# A target volume per atom among crystals that contain yttrium

Among 15 crystals that contain yttrium, the aim is to find one with a volume per atom of 13.564 Å³, within 0.600 Å³, calculating one candidate at a time with PET-OMat-S in UPET.

The mean atomic mass is already known for every candidate and is listed below.

```
candidate    structure  mean atomic mass (u)
Y3Au3Se5S           R3                107.05
YPt3B            Pm-3m                136.99
LaYAl2O6          Imm2                 37.78
CaY2SnS6         P-6m2                 52.90
Y3BePS4          P-43m                 48.33
YInPt            P-62m                132.94
Y2ScGaN4          C2/m                 43.56
YGa5Co          P4/mmm                 70.92
Y2Ga3N5         I4/mmm                 45.70
YTaC2             R-3m                 73.47
YSc4N5            C2/m                 33.88
YAl2Ga4SbN8      I-4m2                 40.97
YSc2N3          I4/mmm                 36.81
Y3Sc2Al3N8          Cm                 34.35
Y2Se3             Immm                 82.95
```

The choice of the next candidate draws on earlier results for crystals that contain yttrium: there, a higher mean atomic mass mostly accompanies a larger volume per atom.

1. Starting with Y3Sc2Al3N8, the calculation gives 12.545 Å³.
2. Next comes YAl2Ga4SbN8, chosen for its higher mean atomic mass of 40.97 u because the last result was too low, and it yields 13.091 Å³.

YAl2Ga4SbN8 meets the target with 13.091 Å³, after two runs.